### Finding a suitable band gap among crystals of three elements

We ask which of 10 crystals of three elements has a band gap of 4.6 eV, within 0.2 eV. The band gap is calculated with HSE06 in VASP, one candidate at a time. Before these calculations, the crystal structures had been relaxed with LDA. For every candidate, the mean atomic mass is known in advance and is given in the following table.

| candidate | mean atomic mass (u) |
|---|---|
| BaTiO3 (R3m) | 47 |
| In2AsP (P-4m2) | 84 |
| BiSeI (Pnma) | 138 |
| Al2SbAs (P3m1) | 63 |
| HfSi2O6 (C222) | 37 |
| ScInO3 (R3c) | 42 |
| MgZnO2 (R3m) | 30 |
| LiBTe2 (P3m1) | 68 |
| Ga4PN3 (P-43m) | 44 |
| Hf3TiO8 (Immm) | 59 |

Among crystals of three elements, a higher mean atomic mass has mostly gone together with a smaller band gap in earlier results, and the search makes use of this. The search starts with Al2SbAs, whose band gap is found to be 1.2 eV. Since the value is too low, we move to a crystal with a lower mean atomic mass, namely HfSi2O6 at 37 u. Its result is 6.7 eV. A straight line through the last two results puts the target at a mean atomic mass of about 47 u. Among the remaining candidates, BaTiO3 comes nearest, at 47 u, and it gives 3.6 eV. The last two results, joined by a straight line, point to a mean atomic mass of about 44 u. We take Ga4PN3, whose mean atomic mass of 44 u is closest, and obtain 0.7 eV. The result for Ga4PN3 moved away from the target, against the rule of thumb, so the mean atomic mass is evidently not all that matters. The search continues. As the value is too low, the next candidate should have a lower mean atomic mass. For ScInO3, with 42 u, the calculation gives 4.6 eV. This crystal is therefore the one being looked for, and the search stops.